Which of these 11 crystals that contain chlorine has an elastic constant C11 of 141 GPa, give or take 5 GPa? We go through them one by one, computing the elastic constant C11 with PET-OMAD-S in UPET.

To start with, this is the mean nearest-neighbour distance of each candidate from earlier calculations:

```
candidate            mean nearest-neighbour distance (Å)
Li4AgCl5 (R-3m)                                    2.559
SrCaNCl (R3m)                                      2.603
Li6MgCl8 (Fm-3m)                                   2.513
Ti2NCl (P-6m2)                                     2.235
LuBi2ClO4 (P4/mmm)                                 2.372
BaClF (P4/nmm)                                     2.813
BaCl2 (P-62m)                                      3.114
Cs2GaTlCl6 (P4/mmm)                                2.787
Ag2ICl (P3m1)                                      2.619
Sc3Si2Cl (P-3m1)                                   2.658
Sn2NCl (R-3m)                                      2.614
```

For crystals that contain chlorine, earlier results show that the mean nearest-neighbour distance and the elastic constant C11 mostly move in opposite directions, with a larger mean nearest-neighbour distance going along with a lower elastic constant C11, and that guides the search.

1. Our first pick is Li6MgCl8. It comes out at 51 GPa.
2. Since that is too low, Ti2NCl, with a smaller mean nearest-neighbour distance of 2.235 Å, is next. Result: 285 GPa.
3. Following a straight line through the last two results lands at a mean nearest-neighbour distance near 2.406 Å. LuBi2ClO4, at 2.372 Å, is the nearest remaining match, and it gives 175 GPa.

If you put the results up on the board next to the rule that guided the search, they say the mean nearest-neighbour distance of the crystal we are looking for ought to lie between 2.372 Å and 2.513 Å. When we check the candidates we have not tried yet, though, none of them lands in that range. The nearest result was 175 GPa, which came from LuBi2ClO4.